We look for an electron affinity of 3.64 eV, within 0.05 eV, among 10 films that contain selenium. One crystal is calculated at a time. The method is PBE+D3(BJ), and the program is SIESTA. The structures used here come from an earlier relaxation with PBE. The following values of the band gap were calculated earlier. There is one per candidate.

```
candidate        crystal structure    film  band gap (eV)
ZnCd2Se3(100)                I-4m2   4.3 Å            2.2
CsBSe3(001)                 P2_1/c  12.2 Å            1.6
InCuSe2(110)                 I-42d   6.2 Å            0.9
Mg5Se2S3(11-20)                R3m   6.2 Å            3.0
Zn2SeS(11-20)                 P3m1   5.9 Å            2.8
MgHgTeSe(11-20)                R3m  11.2 Å            1.3
Sb4Te5Se(010)                   Cm   8.5 Å            0.9
BeCdTeSe(11-20)               P3m1   8.3 Å            2.0
MgZnSe2(10-10)              P6_3mc  10.8 Å            1.9
Cd5Se2S3(11-20)                R3m   8.5 Å            1.7
```

The choice of candidate relies on earlier results for films that contain selenium. In those results, the electron affinity is mostly smaller where the band gap is larger. The first candidate is Cd5Se2S3(11-20). Its electron affinity comes out as 4.09 eV. The value exceeds the target. The search moves to a larger band gap. BeCdTeSe(11-20) has 2.0 eV and gives 3.67 eV. The search ends with BeCdTeSe(11-20), at 3.67 eV. It took two runs.